### Finding the strain along [11-20] under uniaxial stress that gives BAs (P6_3/mmc) a chosen volume per atom

Using rev-vdW-DF2 in VASP, I searched for the strain along [11-20] under uniaxial stress at which BAs (P6_3/mmc) has a volume per atom of 18.50 Å³, within 0.03 Å³. Only the settings 0, +1.5, +3 and +4.5 % are open to calculation here.

I started at 0 %, which gives 18.29 Å³.

The current value is too low. From physics, stretching a crystal usually gives it more volume. The next setting is therefore +3 %, and there the value is 18.65 Å³.

A straight line through the last two runs reaches the target at about +1.8 %. The nearest setting available is +1.5 %, which gives 18.48 Å³.

With this result the search is finished, after three runs in total.